How to find the shear strain between [001] and [110] that gives ZrRu3C (Pm-3m) a wanted mean nearest-neighbour distance

Using PBE in VASP 6.6.1, we calculate the mean nearest-neighbour distance of ZrRu3C (Pm-3m) at several settings of the shear strain between [001] and [110], looking for the one that gives 2.208 Å within 0.001 Å. Runs are available at 0, +1.5, +3 and +4.5 % and at no other settings.

A first calculation at +1.5 % yields 2.211 Å.

The value is above the target, but a single run does not show the direction. A second run at 0 % gives 2.214 Å.

From a linear estimate through the last two runs we get about +3.0 %, so we run at the nearest available setting, +3 %. It gives 2.208 Å.

This is within the tolerance of the target, so the search ends here after three runs.